### Crystals of space group P-4m2 that contain selenium screened for minimum direct gap

We calculate the minimum direct gap of 13 crystals of space group P-4m2 that contain selenium one after the other with HSE06@PBE in GPAW 26.7.0, until a value lies within 0.060 eV of 1.512 eV. The geometries come from a prior relaxation with PBEsol. Known values of mean atomic mass for all candidates:

| candidate | mean atomic mass (u) |
|---|---|
| ZrHf3Se8 | 104.87 |
| ZrHfSe4 | 97.60 |
| CsRbMgSe2 | 80.12 |
| CsKMgSe2 | 70.85 |
| MgCdSe2 | 73.66 |
| Mg2TeSe | 63.80 |
| CsMgAgSe2 | 84.61 |
| CsKZnSe2 | 79.07 |
| Zn4TeSeS2 | 66.53 |
| Mg4Te3Se | 69.87 |
| MgHgSe2 | 95.71 |
| MgZnSe2 | 61.91 |
| Zn2TeSe | 84.33 |

For crystals of space group P-4m2 that contain selenium, earlier results indicate that the minimum direct gap is mostly smaller where the mean atomic mass is higher. The choice of candidates follows this trend.

First, Zn2TeSe is calculated. Its minimum direct gap is 1.878 eV. That is too high, so a crystal with a higher mean atomic mass comes next: MgHgSe2, with a mean atomic mass of 95.71 u. It gives 1.479 eV. This crystal fits the requirement within the tolerance, which completes the search after two runs.